Screening of films with (010) faces that contain germanium for a target surface energy

Using the chgnet package and CHGNet 0.3.0, the surface energy of 9 films with (010) faces that contain germanium is calculated one candidate at a time until a value of 1.29 J/m² within 0.03 J/m² is found. The mean nearest-neighbour distance of each candidate is known from earlier calculations and is listed below.

| candidate | crystal structure | film | mean nearest-neighbour distance (Å) |
|---|---|---|---|
| Si2GeN4(010) | P2_1/m | 5.9 Å | 1.70 |
| CoNiGe2(010) | Pmn2_1 | 15.8 Å | 2.35 |
| TiSiGe(010) | Fdd2 | 10.7 Å | 2.61 |
| Si4GeC3(010) | Cm | 6.4 Å | 1.91 |
| NiPtGe2(010) | Pmn2_1 | 5.6 Å | 2.40 |
| HfGe2(010) | Cmcm | 7.4 Å | 2.77 |
| PtIrSiGe(010) | P2_1/m | 5.4 Å | 2.42 |
| Ge2TeSe(010) | Cm | 4.0 Å | 2.67 |
| PdGe(010) | Pnma | 5.4 Å | 2.52 |

Earlier results for films with (010) faces that contain germanium show that those with a larger mean nearest-neighbour distance mostly have a lower surface energy. For films with (010) faces that contain germanium, this is used to guide the choice. A value of 0.65 J/m² is calculated for the first candidate, HfGe2(010). With the result too low, CoNiGe2(010) is calculated next, as its mean nearest-neighbour distance of 2.35 Å is smaller. The value obtained is 1.30 J/m². The result for CoNiGe2(010), 1.30 J/m², meets the target.